### Effective hole mass among crystals that contain thallium

We seek, among 9 crystals that contain thallium, a crystal whose effective hole mass is 0.31 mₑ to within 0.02 mₑ. Each candidate is calculated in turn using PBEsol in VASP. The table lists the band gap of every candidate, taken from earlier calculations.

```json
[
  {"candidate": "Tl3SeO4F", "structure": "I4/mcm", "band gap (eV)": 2.68},
  {"candidate": "Tl2AgBiCl6", "structure": "Fm-3m", "band gap (eV)": 1.51},
  {"candidate": "TlCu7O4", "structure": "C2/m", "band gap (eV)": 0.52},
  {"candidate": "RbTlBr4", "structure": "P2_1/c", "band gap (eV)": 0.95},
  {"candidate": "InTlTeSe", "structure": "Ima2", "band gap (eV)": 0.32},
  {"candidate": "ScTlSeS", "structure": "P2/m", "band gap (eV)": 0.31},
  {"candidate": "Na8Tl2Br2ClF7", "structure": "Pm", "band gap (eV)": 0.73},
  {"candidate": "Tl2TeS4", "structure": "I4/m", "band gap (eV)": 0.83},
  {"candidate": "RbGa4Tl3Te4Se4", "structure": "C222", "band gap (eV)": 0.75}
]
```

Among crystals that contain thallium, a larger band gap mostly goes with a larger effective hole mass, according to earlier results. The search uses this rule.

A first calculation, for TlCu7O4, yields an effective hole mass of 0.38 mₑ.

This result is too high. A crystal with a smaller band gap is tried next. That is InTlTeSe, with a band gap of 0.32 eV. It gives 0.32 mₑ.

This crystal is the one sought, and the search ends.